The aim is to find, among 11 films with (100) faces, one with a minimum direct gap of 0.901 eV, within 0.050 eV. Candidates are calculated one by one with PBEsol in VASP. From earlier calculations, the candidates have the following mean nearest-neighbour distances:

```
candidate       crystal structure    film  mean nearest-neighbour distance (Å)
AlInP2(100)                Pmn2_1   6.0 Å                               2.3837
Al4GaSb5(100)                Imm2   8.7 Å                               2.6542
Ag2GeS3(100)               Cmc2_1   5.8 Å                               2.2864
Ba2ZrS4(100)               I4/mmm  12.3 Å                               2.6580
RbKS3(100)                 Cmc2_1  14.7 Å                               2.5145
Te2Se(100)                     C2   7.2 Å                               2.6354
BaZrS3(100)                  Pnma  10.6 Å                               2.5889
Ag3PS4(100)                Pmn2_1   7.5 Å                               2.1925
RbO(100)                     Immm   8.3 Å                               2.1054
TiSnO4(100)                 I-4m2   7.7 Å                               1.9158
Ga2In3Sb5(100)                 C2  10.1 Å                               2.7798
```

In earlier results for films with (100) faces, those with a larger mean nearest-neighbour distance mostly have a smaller minimum direct gap. The choice of candidate follows this trend.

Candidate one is Al4GaSb5(100), at 0.642 eV.

Since the result lies below the target, BaZrS3(100) comes next, with a smaller mean nearest-neighbour distance of 2.5889 Å. Its value is 0.935 eV.

The search ends here. This crystal meets the target of 0.901 eV.